Adjusting the share of Sn replaced by Ge to reach a required mean nearest-neighbour distance of YPtSn (half-Heusler)

The aim is to find the share of Sn replaced by Ge that brings the mean nearest-neighbour distance of YPtSn (half-Heusler) to 2.851 Å, with a tolerance of 0.006 Å. Runs were done with MACE-MPA-0 in MACE. It should be kept in mind that calculations are possible at 0, 25, 50, 75 and 100 % and at no other settings.

Starting at 0 %, the result is 2.904 Å. The first run was made at an extreme of the available settings, and its result was too high. Only settings on one side therefore remain, so 50 % was tried next. This gave 2.836 Å. The target is bracketed by 0 % and 50 %. At 25 %, which lies between them, 2.850 Å is obtained. The target of 2.851 Å is thus met within tolerance, and the search stops here.